The question is which of 9 crystals of three elements has a minimum direct gap of 2.5 eV, within 0.2 eV. The minimum direct gap is calculated with LMBJ in VASP 6.6.1, one candidate at a time. All calculations start from structures already relaxed with r2SCAN. Each candidate's mean atomic mass is already available and listed here.

```
candidate	structure	mean atomic mass (u)
GaAlP2	Pmn2_1	39.7
Ga3In2N5	I-4m2	50.9
Sn6Te5Se	C2/m	119.1
SrCd2O3	Immm	60.1
In2GeTe	I-42d	107.5
CaWO4	I4_1/a	48.0
GaAlN2	Pmn2_1	31.2
MgHg3O4	P-4m2	86.3
NbRhGe	half-Heusler	89.5
```

Earlier results for crystals of three elements show that those with a higher mean atomic mass mostly have a smaller minimum direct gap, which helps guide the choice.

1. First up is GaAlN2, which gives 4.1 eV.
2. That is too high, so a crystal with a higher mean atomic mass comes next: SrCd2O3, whose mean atomic mass is 60.1 u. It gives 2.5 eV.

Close enough: this is the crystal that was wanted.